Task: among 11 crystals of two elements, find one whose minimum direct gap is 4.226 eV, within 0.200 eV. Candidates are computed one after another. We use evGW0@r2SCAN in VASP. Before these calculations, the structures had been relaxed with HSE06+D3.

We already know the mean atomic mass of every candidate. The table lists these values.

```
candidate,structure,mean atomic mass (u)
HgI,I4/mmm,163.7
CO2,Pbcn,14.7
SiI3,R-3,102.2
MoS2,P6_3/mmc,53.4
GeBr3,R-3,78.1
HgCl2,Pnma,90.5
GeI3,R-3,113.3
CS2,rutile,25.4
Sb2Te3,R-3m,125.3
HgCl2,CdI2 type,90.5
InSe,R3m,96.9
```

Earlier results for crystals of two elements show a pattern. Those with a higher mean atomic mass mostly have a smaller minimum direct gap. This guides the choice.

First candidate: GeBr3, with a minimum direct gap of 5.790 eV. The value is too high. We choose SiI3, whose mean atomic mass is higher, at 102.2 u. It returns 5.471 eV. The result lies above the target. So we move to a higher mean atomic mass. GeI3, with 113.3 u, gives 4.340 eV. This crystal meets the target of 4.226 eV. The search stops here.